Looking through point defects in crystals that contain titanium for the right maximum gap near the Fermi level

We have 12 point defects in crystals that contain titanium and want one whose maximum gap near the Fermi level is 3.479 eV, give or take 0.100 eV. The maximum gap near the Fermi level is calculated with r2SCAN+D3(BJ)-ATM in the unnamed code, one candidate at a time. We already have the change in volume per atom for all candidates from earlier work, as follows.

| candidate | crystal structure | defect | change in volume (%) |
|---|---|---|---|
| TiO2 | I4_1/amd | Y-doped, cell of 54 atoms | 2.6 |
| ZrTiS4 | P-3m1 | Bi-doped, cell of 24 atoms | 4.0 |
| ZrHf2TiO8 | P-42m | Ta-doped, cell of 48 atoms | -0.4 |
| Sr3Ti2O7 | I4/mmm | Zr-doped, cell of 48 atoms | 2.0 |
| SrTiO3 | I4/mcm | Mg-doped, cell of 40 atoms | 1.1 |
| HfTi3O8 | Immm | Sn-doped, cell of 36 atoms | 1.3 |
| TiS2 | CdI2 type | Hf-doped, cell of 27 atoms | 2.0 |
| TiZnO3 | R-3 | Ag-doped, cell of 40 atoms | 1.7 |
| TiSn3O8 | C222 | 16.7% Sb | 1.0 |
| HfTi2Pt4Sb4 | I-42m | Zr-doped, cell of 44 atoms | 0.7 |
| ZrTiSe2S2 | P3m1 | Br-doped, cell of 24 atoms | 1.7 |
| Hf3TiO8 | P-43m | Sb-doped, cell of 48 atoms | 1.3 |

For point defects in crystals that contain titanium, past results suggest that a smaller maximum gap near the Fermi level usually comes with a larger change in volume per atom. We pick candidates with that in mind.

Starting with Zr-doped HfTi2Pt4Sb4, we get a maximum gap near the Fermi level of 1.066 eV. The result is below the target, so the next pick has a smaller change in volume per atom. That is Ta-doped ZrHf2TiO8, with -0.4 %, and it gives 3.488 eV. With that, we have found the crystal we wanted, and no further candidates need checking.